At which biaxial strain in the (001) plane does the density of Si4Ge3SnC2 (Cm) reach 4.413 g/cm³, within 0.010 g/cm³? This question is answered by calculations with r2SCAN in the unnamed plane-wave code. Calculations can be carried out only at the following settings: -2, -1, 0, +1 and +2 %.

We begin at -2 % and obtain 4.612 g/cm³. Because the current value is too high and stretching a crystal usually lowers its density, the setting is moved accordingly. The run at -1 % gives 4.546 g/cm³. According to a straight line through the last two points, the target lies at roughly +1.0 %. At +1 %, the nearest available setting, the value is 4.418 g/cm³. Since this is within the tolerance, the search is complete.